## Searching crystals with the rock-salt structure that contain oxygen for a wanted elastic constant C11

Which of 9 crystals with the rock-salt structure that contain oxygen has an elastic constant C11 of 274.8 GPa, within 4.0 GPa? We calculate the elastic constant C11 with PBE in VASP, one candidate at a time. From earlier calculations, we already know the volume per atom of each candidate. The table below lists these values.

| candidate | volume per atom (Å³) |
|---|---|
| MgO | 9.575 |
| CuO | 9.567 |
| SnO | 16.762 |
| YO | 14.007 |
| LaO | 17.166 |
| SrO | 17.629 |
| EuO | 16.163 |
| CaO | 14.165 |
| TbO | 14.482 |

For crystals with the rock-salt structure that contain oxygen, earlier results point to an opposite trend: a larger volume per atom mostly means a lower elastic constant C11. That trend guides our choice.

First up is LaO. Its elastic constant C11 is 247.3 GPa.

That is too low, so next we take a crystal with a smaller volume per atom: EuO, whose volume per atom is 16.163 Å³. It gives 201.4 GPa.

The result for EuO moved away from the target, against the rule of thumb, so volume per atom is not all that matters. The search goes on. We are too low, which points to a crystal with a smaller volume per atom. With 14.007 Å³, YO fits, and it gives 301.3 GPa.

Joining the last two results with a straight line points to a volume per atom of about 14.579 Å³. Among the remaining crystals, TbO is closest with 14.482 Å³. It yields 274.8 GPa.

This crystal matches the target of 274.8 GPa, so the search ends after four runs.